This search asks which pressure gives Al (fcc) a mean nearest-neighbour distance of 2.7592 Å, to within 0.0030 Å. Each step is an r2SCAN+D4 calculation in VASP 6.6.1. Only the settings 0, 1.5, 3, 4.5 and 6 GPa are available for calculation.

The search opens at 0 GPa with a result of 2.8094 Å. The current value is too high. It is known that pressure usually brings the atoms closer together, so the search shifts to 3 GPa and finds 2.7823 Å. A linear estimate from the last two results points to about 5.6 GPa. We run the closest setting, 6 GPa, and get 2.7585 Å. This result lies close enough to the target of 2.7592 Å, and the search ends after three runs.